**Locating the wanted maximum atomic spin moment among crystals that contain yttrium**

Among 11 crystals that contain yttrium, the workflow seeks one with a maximum atomic spin moment within 0.20 μB of 6.78 μB, calculating the maximum atomic spin moment with r2SCAN in VASP 6.6.1 for one candidate at a time. Geometries were relaxed with PBEsol in a preceding step.

Each candidate's density of states near the Fermi level, as obtained in earlier calculations, is given here.

```
candidate  structure  DOS within 0.2 eV of the Fermi level (states/eV per atom)
YTiO3       P6_3/mmc                                                       0.44
CaY2CrO6         R-3                                                       0.54
GdYSi4         I-4m2                                                       0.39
YCoAgB2        I-4m2                                                       0.55
YCoNi4          Cmmm                                                       0.69
YZrFe4         F-43m                                                       0.36
GdYSb2          R-3m                                                       0.12
YGaRu3Bi       P-6m2                                                       0.77
Y2CoAg        P4/mmm                                                       0.59
Y2AlRuO6      P4/mmm                                                       0.15
YRu3Sn2       P6/mmm                                                       0.82
```

Earlier results for crystals that contain yttrium indicate that those with a higher density of states near the Fermi level mostly have a smaller maximum atomic spin moment, and the search uses this. YCoNi4 comes first and gives 1.82 μB. Since the value is too low, the next candidate is Y2AlRuO6, whose density of states near the Fermi level is lower (0.15 states/eV per atom). Result: 0.77 μB. The result for Y2AlRuO6 moved away from the target, against the rule of thumb, so density of states near the Fermi level is not all that counts. The search continues. Next, with a lower density of states near the Fermi level: GdYSb2 (0.12 states/eV per atom), giving 6.81 μB. This crystal is the match, found after three runs.